### Volume per atom of MgZn4CuO6 (P3m1) as a function of pressure

At which pressure does MgZn4CuO6 (P3m1) reach a volume per atom of 12.08 Å³, within 0.03 Å³? This is determined by calculations with PBE in VASP 6.6.1. Runs exist for 0, 2, 4 and 8 GPa only. Other settings are not covered.

Run 1: 0 GPa, result 12.27 Å³. The current value is too high. Since pressure lowers the volume per atom, the next setting is 2 GPa, which gives 12.08 Å³. The result matches 12.08 Å³ within the tolerance. The search ends after two runs.